Finding the biaxial strain in the (11-20) plane at which GaBP2 (P3m1) has a given volume per atom

Exercise: at which biaxial strain in the (11-20) plane does the volume per atom of GaBP2 (P3m1) reach 15.273 Å³, within 0.040 Å³? We answer this with calculations using PBEsol in ABINIT 10.8.3. Calculations are available only at -1.6, -0.8, 0, +0.8 and +1.6 %.

Start with -0.8 %. The calculation returns 15.450 Å³. The value so far is too high. We know that stretching a crystal usually gives it more volume. So the next setting is -1.6 %, on the side this points to. It gives 15.273 Å³. This value is close enough to the target of 15.273 Å³. The search stops here.